Screening crystals that contain tantalum for a target electronic permittivity

Which of these 13 crystals that contain tantalum has an electronic permittivity of 5.8, within 0.1? We calculate the electronic permittivity one candidate at a time, using r2SCAN+D3(BJ) in the unnamed plane-wave code.

Earlier runs already give the band gap for all candidates. See the table.

```
candidate,band gap (eV)
LiTaO2 (P6_3/mmc),2.1
NaTaO2 (P6_3/mmc),1.9
TaAgO3 (cubic perovskite),2.4
LiTaO3 (cubic perovskite),2.9
RbTaO3 (cubic perovskite),2.5
TaNbIn2O8 (P2),4.0
KLiTa2O6 (Fm-3m),2.8
KTaO3 (cubic perovskite),2.6
LiTaO3 (R-3),5.0
TaCu3Se4 (P-43m),1.8
Ba2LaTaO6 (C2/m),4.1
K2TaNbO6 (Imm2),2.5
TaBO4 (I4_1/amd),4.1
```

Guide for the choice: among crystals that contain tantalum, a larger band gap has mostly come with a lower electronic permittivity in earlier results.

1. The first run is on TaCu3Se4. It gives 6.8.
2. Too high, so we look for a larger band gap. KLiTa2O6 has 2.8 eV. It gives 4.8.
3. The last two results, on a straight line, point to a band gap of about 2.3 eV. TaAgO3 (2.4 eV) is nearest and gives 5.8.

This is the crystal that was looked for. The search ends after three runs.